To find which of 14 sheets that contain selenium had an electron affinity of 4.09 eV (tolerance 0.05 eV), I calculated the electron affinity candidate by candidate using GPAW with HSE06@PBE. I used structures that had been relaxed beforehand with r2SCAN+D3(BJ).

The table below lists the band gap of each candidate, taken from earlier calculations.

| candidate | form | band gap (eV) |
|---|---|---|
| Bi2TeSe2 | parallel, Se over Te | 1.3 |
| Hf4Se3S5 | 2 layers | 1.7 |
| BiSb3Se6 | single layer | 1.1 |
| MoSeS | 4 layers | 1.5 |
| HfSeS | 5 layers | 1.4 |
| AgBiP2Se6 | 2 layers | 2.3 |
| ZrHf3Se3S5 | single layer | 1.6 |
| W2MoSe2S4 | single layer | 2.2 |
| Nb2SeS3Br4 | 2 layers | 2.2 |
| BiSbTeSe2 | 3 layers | 1.1 |
| ZrHf2Se2S4 | single layer | 1.8 |
| GaIn2Se3 | 2 layers | 1.9 |
| Ga4TeSe3 | 2 layers | 2.0 |
| Ga3InSe4 | 2 layers | 2.1 |

In earlier results for sheets that contain selenium, the electron affinity was mostly smaller when the band gap was larger, which I used to pick the next candidate.

1. I started with ZrHf2Se2S4, which gave 4.68 eV.
2. Too high, so I moved to a larger band gap and tried AgBiP2Se6, whose band gap is 2.3 eV. The result was 3.72 eV.
3. A straight line through the last two results put the target at a band gap of about 2.1 eV. Of the crystals left, Ga3InSe4 came nearest (2.1 eV), and it gave 3.91 eV.
4. A linear estimate from the previous two results put the target at a band gap near 1.9 eV. Next was GaIn2Se3, whose band gap of 1.9 eV was the closest left, and it came out at 4.09 eV.

That matched the target of 4.09 eV within the tolerance, which made this crystal the answer.